We screened 10 films with (001) faces that contain carbon for a density of states near the Fermi level of 0.585 states/eV per atom, within 0.010 states/eV per atom, by calculating one candidate at a time with PBEsol in GPAW. The mean nearest-neighbour distance of each candidate, known from earlier calculations, is listed below.

```
candidate     crystal structure                    film  mean nearest-neighbour distance (Å)
Co2C(001)                  Pnnm                   4.3 Å                                1.837
ZrHf2C3(001)               Immm                  19.6 Å                                2.272
HfC(001)              rock salt                  13.9 Å                                2.265
NbCrC2(001)                   –  9 Å, Cr at the surface                                2.043
Ti3V2C5(001)                  –  11 Å, V at the surface                                2.035
GeC(001)              rock salt                  10.8 Å                                2.142
TaNb2C3(001)             I4/mmm                  20.0 Å                                2.180
NbC(001)              rock salt                  11.1 Å                                2.168
NbInC2(001)                   –  9 Å, In at the surface                                2.231
WMoC(001)                P2_1/c                  12.1 Å                                2.073
```

Candidates were chosen according to earlier findings for films with (001) faces that contain carbon, in which a larger mean nearest-neighbour distance mostly accompanied a lower density of states near the Fermi level.

The search started with HfC(001) and obtained 0.147 states/eV per atom. As the result was too low, WMoC(001) followed, with a smaller mean nearest-neighbour distance of 2.073 Å. It gave 0.578 states/eV per atom. This value fell within the tolerance, so the crystal was accepted and the search was concluded.